The question is which of 15 crystals that contain titanium comes within 0.100 eV/atom of a formation energy of -1.793 eV/atom. Calculations with PBE in Quantum ESPRESSO 7.5 check one candidate at a time.

The table lists the mean nearest-neighbour distance of every candidate, taken from earlier calculations.

```
candidate     structure  mean nearest-neighbour distance (Å)
TiMoCN              R3m                                2.127
Hf2Ti3Mo3N8          Pm                                2.112
Ti2SiC           P2_1/m                                2.171
TiPt2IrSi4           Pm                                2.458
TiAl          CsCl type                                2.759
Ba2ZrTiO6        P4/mmm                                2.203
TiAl2Ag           I-4m2                                2.779
Sr3TiMoO7          I4mm                                2.129
TiSnPb2O6           R3m                                2.084
HfTi2CN2          P-3m1                                2.178
Ba4Ti5PbO15      P4/mmm                                2.166
ZrHfTiNi3Sn3         Cm                                2.598
Ti3S2               R32                                2.415
SrTi2PbO6        P4/mmm                                2.134
Hf3TiN4            R-3m                                2.231
```

Earlier results on crystals that contain titanium guide the selection. Where the mean nearest-neighbour distance is larger, the formation energy is mostly higher as well.

The candidate Ti3S2 goes first and gives -0.965 eV/atom. The result exceeds the target. We move to a smaller mean nearest-neighbour distance and pick Hf3TiN4 (2.231 Å), which gives -1.714 eV/atom. This is the crystal sought. The search takes two runs in all.